## Finding the biaxial strain in the (0001) plane at which Cr3FeO6 (R3) reaches a chosen mean nearest-neighbour distance

Calculations with MACE-MPA-0 in MACE 0.3.16 are used to find out which biaxial strain in the (0001) plane brings the mean nearest-neighbour distance of Cr3FeO6 (R3) to 1.992 Å, to within 0.001 Å. It should be kept in mind that runs are possible only at -3, -2, -1 and 0 %.

Starting at 0 %, the calculated value is 2.001 Å.

The current result is too high. From physics it is known that stretching a crystal usually moves its atoms apart. Following this, the next run used −2 % and gave 1.982 Å.

A linear estimate from the last two runs gives about −0.9 %. The next run is therefore made at −1 %, the nearest available setting, and gives 1.992 Å.

The result is within the tolerance, so the search is complete after three runs.

The following table gathers every run from this section, listed in the order they were made.

```
strain (%)  mean nearest-neighbour distance (Å)
0                                         2.001
−2                                        1.982
−1                                        1.992
```